The task is to find, among 11 crystals that contain arsenic, a crystal whose maximum zone-centre phonon frequency without LO shift is 121 cm⁻¹ within 10 cm⁻¹. Each candidate is calculated in turn with rSCAN, using GPAW.

The mean nearest-neighbour distance of every candidate is already known from earlier calculations. The table lists these values.

```
candidate    structure  mean nearest-neighbour distance (Å)
AlGaSbAs          P3m1                                2.521
GaAs       zinc blende                                2.460
InAs         rock salt                                2.839
GaAs          wurtzite                                2.457
BAs        zinc blende                                2.071
GaAs         rock salt                                2.664
Al4AsP3          I-42m                                2.380
AlAs          wurtzite                                2.457
LaAs         rock salt                                3.100
InAs          wurtzite                                2.639
AlAs         rock salt                                2.629
```

Earlier results for crystals that contain arsenic show that those with a larger mean nearest-neighbour distance mostly have a lower maximum zone-centre phonon frequency without LO shift. This guides the choice of the next candidate.

We start with AlAs (rock salt) and obtain 173 cm⁻¹.

The result is too high. With a larger mean nearest-neighbour distance of 2.639 Å, InAs (wurtzite) is next and gives 213 cm⁻¹.

For InAs (wurtzite), the result lies further from the target than before. This shows that the mean nearest-neighbour distance does not determine everything. We need to come down, so we try InAs (rock salt), whose mean nearest-neighbour distance of 2.839 Å is larger. The calculation gives 113 cm⁻¹.

That meets the tolerance. The search ends here after three runs.